Matching a required maximum zone-centre phonon frequency without LO shift within crystals that contain vanadium

Among 11 crystals that contain vanadium, which one has a maximum zone-centre phonon frequency without LO shift of 218.55 cm⁻¹ to within 20.00 cm⁻¹? I find out by calculating candidates one by one with PBEsol, in VASP.

Earlier calculations give the following values of volume per atom for the candidates.

| candidate | volume per atom (Å³) |
|---|---|
| VInFe2 (Heusler) | 12.748 |
| VN (rock salt) | 8.467 |
| ZrV3C4 (Pm-3m) | 9.800 |
| TaVN2 (Pmm2) | 9.588 |
| VCu3Te4 (P-43m) | 24.443 |
| VPd3 (Cu3Au type) | 14.121 |
| Cs2VPbBr6 (Fm-3m) | 33.852 |
| VF2 (rutile) | 12.128 |
| NbVCN (P-6m2) | 11.394 |
| V6PN2 (P-31m) | 11.622 |
| TaVN (P3m1) | 11.828 |

Earlier results for crystals that contain vanadium show that those with a larger volume per atom mostly have a lower maximum zone-centre phonon frequency without LO shift, and I use this to guide the choice.

Beginning with V6PN2, I get 653.96 cm⁻¹.

Since the result lies above the target, I choose a candidate with a larger volume per atom. It is VCu3Te4 (24.443 Å³), and the result is 287.64 cm⁻¹.

That is too high, so I turn to a crystal with a larger volume per atom: Cs2VPbBr6, whose volume per atom is 33.852 Å³. It gives 204.79 cm⁻¹.

This is the crystal I was looking for.